Tuning the electron affinity of Si2GeSn (R3m) by thickness of a hydrogen-capped film with (11-20) faces

We search for the thickness of a hydrogen-capped film with (11-20) faces that brings the electron affinity of Si2GeSn (R3m) to 3.20 eV, with a tolerance of 0.03 eV. Each run uses PBE in SIESTA. Before the calculations, each structure was relaxed using PBEsol. The calculations can be set up for the following settings and no others: 4.1, 6.1, 8.1 and 10.2 Å.

Starting at 10.2 Å gives 3.42 eV. The first result, taken at an end of the range, was too high. This leaves only one direction open. Running with 8.1 Å gives 3.34 eV. The last step went the right way but not far enough. The next run, at 6.1 Å, gives 3.20 eV. This falls within the tolerance. The search is complete after three runs.